A target change in volume per atom of -1.1 % for Rh (hcp), within 0.1 %, is approached by varying the pressure, with each run computed using rSCAN in GPAW. The accessible settings were limited to 1.5, 3, 4.5 and 6 GPa, and no intermediate values were considered.

The first run, at 4.5 GPa, gives -1.6 %.
As this value lies below the target and the direction of change is not yet known, a second run is performed at 1.5 GPa, giving -0.5 %.
A straight line through the last two runs reaches the target at about 3.1 GPa. The nearest available setting, 3 GPa, gives -1.1 %.
The result falls within the tolerance, and the search was terminated at this point.

All runs described above are listed in the table below in the order in which they were performed.

| pressure (GPa) | change in volume (%) |
|---|---|
| 4.5 | -1.6 |
| 1.5 | -0.5 |
| 3 | -1.1 |